The question is at which pressure the lattice parameter a of SnPb4Se2S3 (I4/mmm) reaches 4.1886 Å, within 0.0040 Å. I answered it with PBEsol calculations in Quantum ESPRESSO 7.5. Only the following settings are available for the runs: 0, 1, 2 and 4 GPa.

Starting at 0 GPa, the run gives 4.2104 Å. The value so far is too high. Since pressure usually shortens the lattice parameters, the next setting to try is 2 GPa, and that gives 4.1643 Å.

From the last two results, a straight line hits the target at roughly 0.9 GPa. The nearest setting, 1 GPa, gives 4.1866 Å. That is within the tolerance, so the search stops here.